Target: a lattice parameter b of 4.45 Å for GaIn5As6 (Cm), within 0.02 Å. The setting varied is share of As replaced by Sb, and each run is carried out with AM05 in SIESTA. No intermediate settings are available, as runs are limited to 0, 16.7, 50, 83.3 and 100 %.

The search begins with a run at 16.7 %. The result is 4.34 Å. Too low. A single run cannot indicate the direction of change, so we try 83.3 % next, which gives 4.55 Å. A straight line through the last two runs reaches the target at about 52 %. The nearest available setting is 50 %, which gives 4.45 Å. The value of 4.45 Å at 50 % is within tolerance, so the search is complete after three runs.